# Selecting from crystals of space group R3m by net spin moment per atom

We search among 9 crystals of space group R3m for one with a net spin moment per atom of 0.407 μB within 0.040 μB, computing one candidate at a time with LDA in FLEUR. We first relax all structures with PBEsol and then run the calculations on them.

For each candidate, the density of states near the Fermi level is known from earlier calculations. The table lists these values.

```
candidate   DOS within 0.2 eV of the Fermi level (states/eV per atom)
TiCrCN                                                          0.738
HfCrCN                                                          0.750
CdCoS2                                                          0.696
CdCoTe2                                                         0.914
Mn2NiAuSb2                                                      0.380
CdCoSe2                                                         0.791
MnHgSeS                                                         0.531
CrAgTe2                                                         0.210
Mn2NiCuSb2                                                      0.475
```

Among crystals of space group R3m, a higher density of states near the Fermi level has mostly gone together with a smaller net spin moment per atom in earlier results, and the search makes use of this. We begin with TiCrCN and find 0.134 μB. This is too low, so we take a crystal with a lower density of states near the Fermi level next: MnHgSeS, whose density of states near the Fermi level is 0.531 states/eV per atom. It gives 0.613 μB. A straight line through the last two results puts the target at a density of states near the Fermi level of about 0.620 states/eV per atom. Among the remaining candidates CdCoS2 comes nearest (0.696 states/eV per atom), and it gives 0.384 μB. The result lies within the tolerance. We take this crystal as the answer and end the search.